# Searching crystals of two elements for a target electronic permittivity

Among 12 crystals of two elements, we look for an electronic permittivity of 8.44 within 0.20, computing each candidate with PBEsol in VASP. We take the crystal structures as relaxed with PBE and do not relax them again.

Earlier calculations give the band gap for every candidate, as the following table shows.

```
candidate          band gap (eV)
SiC (zinc blende)           1.25
ZnS (wurtzite)              1.95
GaN (NiAs type)             1.00
PbBr2 (rutile)              2.48
MgTe (wurtzite)             2.25
GaN (rock salt)             0.32
Si3N4 (Fd-3m)               3.21
AlN (wurtzite)              3.95
GaN (wurtzite)              1.67
Si3N4 (P6_3/m)              4.11
TlCl (rock salt)            2.41
MgF2 (rutile)               6.64
```

Among crystals of two elements, a larger band gap has mostly gone together with a lower electronic permittivity in earlier results, and the search makes use of this.

We start with AlN. The calculation gives 4.60. The result lies below the target. We move to a smaller band gap and choose GaN (rock salt) (0.32 eV), which yields 8.55. The result lies within the tolerance. We take this crystal as the answer and end the search.